**The volume per atom of LiGaAsCl (I2_12_12_1) as a function of biaxial strain in the (010) plane: locating the target**

For LiGaAsCl (I2_12_12_1), we are looking for the biaxial strain in the (010) plane that gives a volume per atom of 23.63 Å³ within 0.06 Å³. Each run is a PBE calculation in the unnamed code. Only -2, -1, 0, +1 and +2 % are open to us as settings for the runs.

The first run, at −1 %, gives 23.32 Å³. Our current value is too low, and stretching a crystal usually gives it more volume. That tells us which side to search, so the next setting was 0 %, giving 23.61 Å³. This is close enough to the target of 23.63 Å³, and we stop after two runs.